Searching crystals of space group P3m1 for a wanted mean nearest-neighbour distance

We look for a mean nearest-neighbour distance of 3.119 Å, within 0.030 Å, among 15 crystals of space group P3m1, calculating one candidate at a time with optB88-vdW in SIESTA 5.4.2. Here are the candidates with their known mean atomic mass:

```
candidate   mean atomic mass (u)
TiNbMo2S8                   49.1
TiSeS                       53.0
Ge3SnI8                    112.6
AlGa2AsP2                   50.5
In4SbAs3                   100.7
ZrHgCO                      80.0
HfSeS                       96.5
Zn6Te2Se3S                  76.4
Ga4Te2SeS                   80.6
Ti2NiCN2                    32.4
Al4Se3S                     47.1
Si3C                        24.1
GaIn2As3                    87.4
Si4GeC3                     27.6
WMoTe2S2                    99.9
```

For crystals of space group P3m1, earlier results suggest that the mean nearest-neighbour distance is mostly larger when the mean atomic mass is higher. We let this guide the search. We start with HfSeS. Its mean nearest-neighbour distance comes out as 2.600 Å. That is too low, so the next crystal should have a higher mean atomic mass: Ge3SnI8, with 112.6 u. It gives 3.106 Å. So this is the crystal we wanted, found after two runs.